The question here is at which share of In replaced by Al the lattice parameter a of GaIn3P4 (Pm) reaches 6.37 Å, within 0.02 Å. I answered it with PET-MAD-S 1.6 calculations in UPET 0.3.1. I should say that runs are possible at 0, 33.3, 66.7 and 100 % and at nothing in between.

I started at 0 %, which gave 6.72 Å. Next comes 66.7 %, with a result of 6.48 Å. The reason for this choice is that the first run, at an end of the available settings, gave a value that was too high, which leaves only one side open.

Drawing a straight line through the last two results puts the target at roughly 97 %. The closest setting I could use was 100 %, and it gave 6.36 Å. That meets the target within the tolerance, so there was no need to go further. In all, the search used three runs.